**Selection by band gap within a set of crystals that contain niobium**

We look for a crystal among 10 crystals that contain niobium whose band gap is 1.3 eV, to within 0.1 eV. Each candidate is calculated in turn, using PBEsol in the unnamed plane-wave code.

Earlier calculations provide one shortest interatomic distance per candidate. The table lists these values.

```
candidate         structure  shortest distance (Å)
NbO2                 rutile                   2.01
LiNbO3                  R3c                   1.88
LiNbO2             P6_3/mmc                   2.10
NbP               CsCl type                   2.67
NbAs                 I4_1md                   2.60
LiNbO3                  R-3                   1.89
AgNbO3     cubic perovskite                   1.98
Nb3Ga                 Pm-3n                   2.56
NbPS                   Immm                   2.22
Mg2NbN3                C2/c                   1.92
```

Within crystals that contain niobium, the shortest interatomic distances and band gaps from earlier results mostly move in opposite directions. A larger shortest interatomic distance thus points to a smaller band gap. This guides which candidate is tried next.

1. The calculation for NbO2 comes first. It yields 0.0 eV.
2. This is too low. A crystal with a smaller shortest interatomic distance is next: LiNbO3 (R3c), with 1.88 Å. It gives 3.5 eV.
3. From a linear estimate through the last two points, the target lies at a shortest interatomic distance of about 1.96 Å. AgNbO3, at 1.98 Å, comes closest and returns 1.4 eV.

This matches the target of 1.3 eV within the tolerance. It is the crystal that was sought.